# Selecting from crystals of space group P-3m1 that contain molybdenum by elastic constant C33

The search covers 11 crystals of space group P-3m1 that contain molybdenum, and ends when a candidate with an elastic constant C33 of 304.99 GPa, within 20.00 GPa, is found. Each PET-OMat-S calculation is done in UPET 0.3.1.

The volume per atom of each candidate, known from earlier calculations, is listed below.

| candidate | volume per atom (Å³) |
|---|---|
| ZrHfMoN3 | 11.29 |
| ZrWMo2N4 | 10.61 |
| VMo3N4 | 9.76 |
| ZrMoN2 | 11.19 |
| TiMoSe2 | 16.93 |
| CrMo3N4 | 9.67 |
| ZrMo5N6 | 10.43 |
| NbMo2 | 16.52 |
| TaMoN2 | 10.46 |
| Ti3MoGe2 | 15.51 |
| NbMoN2 | 10.56 |

The choice is guided by earlier results for crystals of space group P-3m1 that contain molybdenum: in these, the elastic constant C33 is mostly lower where the volume per atom is larger.

Starting with ZrHfMoN3, the result is 386.78 GPa.

This is too high, so a crystal with a larger volume per atom is tried next: Ti3MoGe2, whose volume per atom is 15.51 Å³. It gives 359.27 GPa.

The value is above the target. The next candidate has a larger volume per atom: NbMo2, at 16.52 Å³, which gives 301.58 GPa.

This is the crystal being sought, so the search ends here.